This section identifies which of 8 crystals with the bcc structure has an elastic constant C11 of 123.7 GPa, within 20.0 GPa. The elastic constant C11 is calculated for one candidate at a time with PW91 in VASP.

Each candidate's volume per atom has been determined in earlier calculations. The values are as follows.

```
candidate  volume per atom (Å³)
Mo                       15.851
K                        73.507
Ba                       62.566
Au                       18.100
V                        13.414
Cs                      115.392
Ta                       18.316
W                        16.242
```

The choice of candidates rests on a trend seen in earlier results for crystals with the bcc structure, where a larger volume per atom mostly comes with a lower elastic constant C11.

The search begins with K, whose elastic constant C11 comes out as 4.0 GPa. The value lies below the target. The search therefore moves to Ba, with a smaller volume per atom of 62.566 Å³, and obtains 12.2 GPa. This is too low, so a crystal with a smaller volume per atom is taken next: Au, whose volume per atom is 18.100 Å³. It gives 132.8 GPa. This crystal thus meets the target of 123.7 GPa within the tolerance and ends the search after three runs.